### A screen of crystals of space group R-3 for a chosen volume per atom

Among 10 crystals of space group R-3, we look for a volume per atom of 9.78 Å³, allowing a tolerance of 0.10 Å³. The volume per atom is computed with SevenNet-l3i5 in SevenNet, one candidate at a time. Each candidate's mean atomic mass is available beforehand and is shown below.

| candidate | mean atomic mass (u) |
|---|---|
| LiBiO3 | 53 |
| VMnB2O6 | 22 |
| LiSbO3 | 35 |
| Li16Ta2N8O | 22 |
| Ba2CdB6O12 | 31 |
| La2TiFeO6 | 48 |
| HfZnIn2O6 | 57 |
| Ca3WO6 | 40 |
| CaSnB2O6 | 28 |
| LiAsO3 | 26 |

Among crystals of space group R-3, a higher mean atomic mass has mostly gone together with a larger volume per atom in earlier results, and the choice of candidates is guided by this. We start with LiSbO3, which gives 11.77 Å³. The result lies above the target. Moving to a lower mean atomic mass, we calculate VMnB2O6 (mean atomic mass 22 u) and find 9.71 Å³. No further crystals need to be examined, since this one meets the target within the tolerance.